## Setting strain along [11-20] under uniaxial stress to reach a chosen volume per atom in ZnS (P6_3mc)

The aim is to find the strain along [11-20] under uniaxial stress at which ZnS (P6_3mc) attains a volume per atom of 19.41 Å³ (tolerance 0.03 Å³). Calculations with r2SCAN in VASP are used to answer this. Results can be obtained at -3, -1.5, 0, +1.5 and +3 %. Intermediate or additional settings are not available.

The run at +1.5 % returns 19.67 Å³.
At this stage the result is too high. It is known that stretching a crystal usually gives it more volume. The search therefore moves to −1.5 %, where the value is 19.42 Å³.
With this result inside the tolerance, the search stops.